We want to find the biaxial strain in the (001) plane at which SiO2 (P1) has a volume per atom of 19.033 Å³, give or take 0.030 Å³. To find it, we run PET-MAD-S 1.6 in UPET 0.3.1. We can only run the calculation at a fixed set of settings, namely -0.75, 0, +0.75 and +1.5 %.

Our first setting is 0 %, and it gives 18.625 Å³. The current value is too low. It is known that stretching a crystal usually gives it more volume. Following that, the next setting is +0.75 %, with a result of 18.875 Å³. A linear estimate from the last two points puts the target near +1.22 %. So we go to +1.5 %, the closest available setting, and get 19.014 Å³. This result is within the tolerance, which ends the search.

Putting it all together, this table shows each run in the sequence we did them.

| strain (%) | volume per atom (Å³) |
|---|---|
| 0 | 18.625 |
| 0.75 | 18.875 |
| 1.5 | 19.014 |